## Determination of the biaxial strain in the (001) plane that sets the minimum direct gap of ZrTi3S8 (C222)

Target: a minimum direct gap of 0.329 eV for ZrTi3S8 (C222), within 0.004 eV. Variable: biaxial strain in the (001) plane. Method: GFN1-xTB in tblite. The crystal structures were relaxed beforehand with r2SCAN. The available settings are restricted to -1.5, -1, -0.5 and 0 %.

The search starts at 0 %, which gives 0.358 eV.

The first run used the outermost setting and gave a value that is too high. Only settings on one side remain, so the next run uses -0.5 %. It gives 0.330 eV.

The result matches 0.329 eV within the tolerance. The search ends here.